# The density of states near the Fermi level across crystals of four elements: finding a match to a target

Among 16 crystals of four elements, we look for one with a density of states near the Fermi level of 1.249 states/eV per atom, within 0.040 states/eV per atom. Each candidate is calculated in turn, using revPBE in Quantum ESPRESSO. The volume per atom of each candidate is known from earlier calculations and is listed below.

```
candidate          volume per atom (Å³)
La2AlPtPb2 (Imm2)                28.587
Nb3AlPtW3 (R3)                   16.722
Hf2TiC2N (P3m1)                  11.720
ZrPtRuSi2 (I-4m2)                15.902
SrRu2PbO6 (Amm2)                 12.785
La2AlPtSi2 (Imm2)                23.049
NbWCN (P3m1)                     10.903
TiNbCN (P3m1)                    11.027
TiAlMoC (P-3m1)                  13.758
Ti6SiSnB (P-6)                   16.085
Cr6SiSnB (P-6)                   12.503
Hf2NbC2N (P3m1)                  12.033
Sc6SiSnB (P-6)                   20.565
Ba2TiNbO6 (Fm-3m)                13.792
NbMoCN (P3m1)                    10.870
Hf6SiSnB (P-6)                   19.380
```

Earlier results for crystals of four elements show that those with a larger volume per atom mostly have a higher density of states near the Fermi level. This guides the choice of the next candidate.

Our first choice is Sc6SiSnB. Its density of states near the Fermi level is 1.544 states/eV per atom.

That is too high, so next we take a crystal with a smaller volume per atom: Nb3AlPtW3, whose volume per atom is 16.722 Å³. It gives 1.246 states/eV per atom.

So this crystal is the answer, matching 1.249 states/eV per atom closely enough.